At which biaxial strain in the (0001) plane does KYS2 (R-3m) have a band gap of 2.118 eV, to within 0.010 eV? We address this with PBEsol calculations in Quantum ESPRESSO. Runs were possible only at the settings -1.5, -0.75, 0, +0.75 and +1.5 %.

Run one is at 0 %, with a result of 2.170 eV. The value exceeds the target. A second run at +0.75 % is needed to find the direction. It yields 2.221 eV. The last two runs suggest, on a straight line, a setting of about -0.76 %. The closest available choice is -0.75 %, which gives 2.114 eV. The result falls within the tolerance. In total, the search took three runs.